Using LDA in VASP 6.6.1, we calculate the density of states near the Fermi level of 11 crystals that contain iron one after the other until one of them comes within 0.02 states/eV per atom of 0.68 states/eV per atom. From earlier calculations, the mean nearest-neighbour distance of each candidate is already known. The values are listed below.

```
candidate	mean nearest-neighbour distance (Å)
Fe3Sn (Fm-3m)	2.5263
LiFeSeS (P3m1)	2.1896
Ta2MnFe (P4/mmm)	2.5987
FeHS2 (Pnnm)	1.7349
Fe2Si (P-3m1)	2.3407
LiFeS2 (P-3m1)	2.3143
BaFeO3 (cubic perovskite)	2.0928
TiFeNi4Pt2 (Pmmm)	2.5427
Fe3Ge2 (P-6m2)	2.3180
Fe2CoNi (Pmmm)	2.3868
Fe3RuPb4 (R3)	2.6041
```

Earlier results for crystals that contain iron show that those with a larger mean nearest-neighbour distance mostly also have a higher density of states near the Fermi level. We used this to guide the choice of candidates.

For Ta2MnFe, the first candidate, the calculated density of states near the Fermi level is 0.72 states/eV per atom. The result is above the target. We therefore pick TiFeNi4Pt2, whose mean nearest-neighbour distance is smaller at 2.5427 Å, and obtain 0.68 states/eV per atom. This crystal is the one the search was after. Finding it took two runs in total.